Locating the biaxial strain in the (010) plane at which Si2GeO6 (C2) attains a target volume per atom

Using UPET 0.3.1 at the PET-OMat-S+D3(BJ) level, we search for the biaxial strain in the (010) plane at which Si2GeO6 (C2) attains a volume per atom of 13.072 Å³, to within 0.020 Å³. The settings considered here are limited to 0, +0.5, +1 and +1.5 %.

Starting at 0 %, we obtain 12.980 Å³. The present value is too low. Because stretching a crystal usually gives it more volume, the appropriate next setting is +0.5 %, and this yields 13.080 Å³. Agreement with 13.072 Å³ is thus achieved within the tolerance, concluding the search after two runs. The interpolated setting for exactly 13.072 Å³ is approximately +0.460 %.